Matching a required minimum direct gap among sheets that contain selenium

Among 10 sheets that contain selenium, one with a minimum direct gap of 0.4 eV, within 0.1 eV, is sought. Calculations use r2SCAN+rVV10 in VASP, one candidate per run.

Earlier calculations give the mean nearest-neighbour distance for each candidate:

```
candidate,form,mean nearest-neighbour distance (Å)
MoSe2,3 layers,2.53
Sn2TeSe,2 layers,2.80
Ge2BiSbSe5,"turned 180°, Se over Sb",2.80
Sb4Te3Se3,2 layers,2.87
Sb4Se3S3,2 layers,2.65
Sn2SeS3,single layer,2.59
GeBi2Se4,single layer,2.81
GeSnSeS,single layer,2.51
GeSn2Se3S3,2 layers,2.54
PbSe,3 layers,2.81
```

Earlier results for sheets that contain selenium show that those with a larger mean nearest-neighbour distance mostly have a smaller minimum direct gap. This guides the choice of the next candidate.

Candidate one, GeSn2Se3S3, yields 0.7 eV.

To bring the value down, Sb4Se3S3 (mean nearest-neighbour distance 2.65 Å, so larger) is tried: 0.8 eV.

The result for Sb4Se3S3 moved away from the target, against the rule of thumb. Mean nearest-neighbour distance is not the only factor. To bring the value down, Sn2TeSe (mean nearest-neighbour distance 2.80 Å, so larger) is tried: 1.0 eV.

For Sn2TeSe, the result departs from the target despite its mean nearest-neighbour distance. The search goes on. GeBi2Se4 follows, chosen for its larger mean nearest-neighbour distance of 2.81 Å. Result: 0.6 eV.

The result is above target. Next is Sb4Te3Se3, with a larger mean nearest-neighbour distance of 2.87 Å, giving 0.4 eV.

The target is met by Sb4Te3Se3: 0.4 eV.